For ZnH2O2 (single layer), we look for the biaxial strain in its plane that gives a maximum zone-centre phonon frequency without LO shift of 3684.2 cm⁻¹ within 1.0 cm⁻¹. Each run is a calculation with PBE+D3 in SIESTA 5.4.2. Runs are available at 0, +0.5, +1 and +2 % and at no other settings.

Starting at +0.5 %, the value comes out as 3689.9 cm⁻¹.

This is too high. Since a single run does not show in which direction to proceed, a second run is made at 0 %. It gives 3693.0 cm⁻¹.

A linear estimate from the last two runs places the target near +1.42 %. We therefore run at +1 %, the closest setting available, and obtain 3686.8 cm⁻¹.

Since the previous step did not go far enough, the search continues at +2 %, with the result 3680.9 cm⁻¹.

Although the target of 3684.2 cm⁻¹ lies between the results for +1 % and +2 %, which are adjacent among the available settings, neither is close enough. Setting +1 % comes closest, with 3686.8 cm⁻¹. Interpolating linearly, the target would be reached at about +1.44 %.